It is to be determined at which biaxial strain in the (11-20) plane the in-plane stress of K3Li3AsP (R3m) is −0.33 GPa, with a tolerance of 0.06 GPa. PBEsol calculations in Quantum ESPRESSO 7.5 are used for this. For this question, results can be obtained at -1.5, -0.75, +0.75 and +1.5 % only.

A first run was made at +0.75 %, giving 0.31 GPa. The result so far is too high. Given that more stretching needs more tensile stress, the appropriate next setting is −0.75 %, and the value obtained with it is −0.32 GPa. As the target is reached within the tolerance, the search is stopped. Two runs were made in all.